### Screening crystals of space group P2/c by minimum direct gap

The goal here is to find, among 9 crystals of space group P2/c, one with a minimum direct gap of 3.93 eV, within 0.10 eV. Candidates were calculated one after another with r2SCAN in GPAW 26.7.0.

Previous calculations already provide the formation energy for all candidates. They are collected in the table.

```json
[
  {"candidate": "NaAuTe4", "formation energy (eV/atom)": -0.32},
  {"candidate": "AlAgW2O8", "formation energy (eV/atom)": -2.25},
  {"candidate": "NbInO4", "formation energy (eV/atom)": -2.53},
  {"candidate": "YNbO4", "formation energy (eV/atom)": -3.50},
  {"candidate": "SiGeO4", "formation energy (eV/atom)": -2.26},
  {"candidate": "WGeO4", "formation energy (eV/atom)": -1.87},
  {"candidate": "LuTaO4", "formation energy (eV/atom)": -3.52},
  {"candidate": "ZnTeO4", "formation energy (eV/atom)": -1.31},
  {"candidate": "LiAuTe4", "formation energy (eV/atom)": -0.32}
]
```

Earlier data on crystals of space group P2/c point the way here. Those with a higher formation energy mostly show a smaller minimum direct gap.

A first calculation for LuTaO4 yields a minimum direct gap of 4.91 eV.

Since the value is too high, the next candidate should have a higher formation energy. That is NbInO4, at -2.53 eV/atom, and it yields 3.87 eV.

This crystal meets the target of 3.93 eV and is the one we wanted. The search took two runs.